We have 10 crystals of three elements and want one with a Debye temperature of 111.7 K, give or take 10.0 K. The Debye temperature is obtained from PBE calculations in VASP 6.6.1, for one candidate after another. For each candidate the mean atomic mass is known in advance, as shown in the following table.

| candidate | structure | mean atomic mass (u) |
|---|---|---|
| FeRu2Pb | Heusler | 116 |
| GaIn3N4 | Pm-3m | 59 |
| Cs4I3Br | Im-3m | 124 |
| BaSr3S4 | Pm-3m | 66 |
| TaNbP2 | P-6m2 | 84 |
| Ge2SeS | R-3m | 64 |
| ZrSiO4 | Cmmm | 31 |
| SnCO4 | Cc | 32 |
| La3InB | Pm-3m | 108 |
| Mg4Se3S | Pm-3m | 46 |

In earlier results for crystals of three elements, candidates with a higher mean atomic mass have mostly had a lower Debye temperature, which points the search in a useful direction. For the first candidate, BaSr3S4, the calculation gives 302.3 K. The result lies above the target. We therefore move to La3InB, with a higher mean atomic mass of 108 u, and obtain 210.1 K. That is too high, so next we take a crystal with a higher mean atomic mass: Cs4I3Br, whose mean atomic mass is 124 u. It gives 105.4 K. This is the crystal we were looking for, and the search ends here.